### Screening crystals that contain silver for a prescribed band gap

A crystal with a band gap of 1.222 eV, within 0.050 eV, is sought among 10 crystals that contain silver. One candidate at a time is calculated with AM05 in Quantum ESPRESSO 7.5. Structure relaxation had been done separately with r2SCAN. For all candidates, the mean atomic mass is known in advance, as listed below.

| candidate | structure | mean atomic mass (u) |
|---|---|---|
| Ag3AsS3 | R3c | 70.7 |
| AgCNO | R3m | 37.5 |
| AgHgBiS3 | Cc | 102.3 |
| Ag6AsPS6 | R3 | 67.5 |
| AgInTe2 | P-4m2 | 119.5 |
| YAgGe | P-62m | 89.8 |
| Ni3CuAg2Sn2 | Pmm2 | 86.6 |
| AgHgAsS3 | Cc | 79.9 |
| Al2GaAg3O6 | C2/m | 45.3 |
| Ag3PO3 | R3c | 57.5 |

For crystals that contain silver, earlier results link the mean atomic mass to the band gap. Those with a higher mean atomic mass mostly have a smaller band gap. The search makes use of this trend.

Candidate 1 is Ni3CuAg2Sn2. Its band gap is 0.000 eV. Since the value is too low, AgCNO is taken next for its lower mean atomic mass of 37.5 u. The result is 1.877 eV. A straight line through the last two results puts the target at a mean atomic mass of about 54.6 u. Of the remaining candidates, Ag3PO3 comes nearest, with 57.5 u. It gives 0.978 eV. The last two results, joined by a straight line, point to a mean atomic mass of about 52.1 u. Al2GaAg3O6 is nearest among those left (45.3 u) and gives 1.192 eV. The result agrees with the target of 1.222 eV within the tolerance. This crystal is the one looked for.